Let's find which of 8 films with (110) faces reaches an ionisation energy of 6.780 eV, within 0.040 eV. The ionisation energy of each candidate comes from SCAN in GPAW, one at a time. We took the structures as relaxed with r2SCAN and then ran the calculations on them.

We can start from what earlier calculations tell us, namely the band gap of each candidate:

```
candidate     crystal structure                    film  band gap (eV)
AlAs(110)           zinc blende                  12.1 Å           1.33
GaSb(110)           zinc blende                  11.0 Å           0.50
SnPbTe2(110)             P4/mmm                   9.6 Å           0.36
Li2S(110)          antifluorite                  22.1 Å           3.98
Al2SbP(110)                   –   9 Å, P at the surface           1.03
BeS(110)            zinc blende                  15.5 Å           3.29
GeSnSe2(110)             Cmc2_1                  12.5 Å           1.24
AlSb(110)                     –  9 Å, Sb at the surface           0.98
```

The choice is guided by earlier results for films with (110) faces, in which a larger band gap mostly came with a higher ionisation energy.

Let's begin with Al2SbP(110). Its ionisation energy is 5.268 eV. Since that's too low, we look for a larger band gap. For BeS(110) the band gap is 3.29 eV, and the result is 6.766 eV. That meets the target of 6.780 eV within the tolerance, so this crystal is the answer. The search took two runs.